# TaNb3N4 (Pmm2): which strain along [010] under uniaxial stress gave the transverse strain we were after

The question was at which strain along [010] under uniaxial stress the transverse strain of TaNb3N4 (Pmm2) would reach −0.81 %, within 0.10 %, and we answered it with CHGNet 0.3.0+D3(BJ) calculations in the chgnet package. Only the settings -3, -1.5, +1.5 and +3 % are admissible for the calculations.

The first run, at −1.5 %, gave 0.57 %. At this point the value was too high. We knew that a crystal that is stretched in one direction usually shrinks across it, so we moved to +1.5 %, which gave −0.55 %. The direction was right but the step was too short. The next run, further on at +3 %, gave −1.03 %. We ran out of settings without a match. The neighbouring settings +1.5 % and +3 % bracketed −0.81 %, yet both results missed the tolerance. Of the two, +3 % came closest, at −1.03 %. Drawing a straight line between them put the target at roughly +2.3 %.